# Which pressure gives LiAlO2 (R-3m) the density I want

This page records a search for the pressure that brings the density of LiAlO2 (R-3m) to 3.51 g/cm³ (tolerance 0.01 g/cm³), using PET-MAD-S 1.6 in UPET. The only settings available for runs are 0, 1.5, 3 and 4.5 GPa.

First run: 0 GPa, result 3.44 g/cm³.

The result so far is too low. Since pressure raises the density, I moved to 1.5 GPa, which gives 3.48 g/cm³.

A straight line through the last two runs reaches the target at about 2.6 GPa. The nearest setting available is 3 GPa, which gives 3.51 g/cm³.

This meets the target of 3.51 g/cm³ within the tolerance, and I stopped after three runs.

All runs mentioned so far, in the order I made them:

```
pressure (GPa)	density (g/cm³)
0	3.44
1.5	3.48
3	3.51
```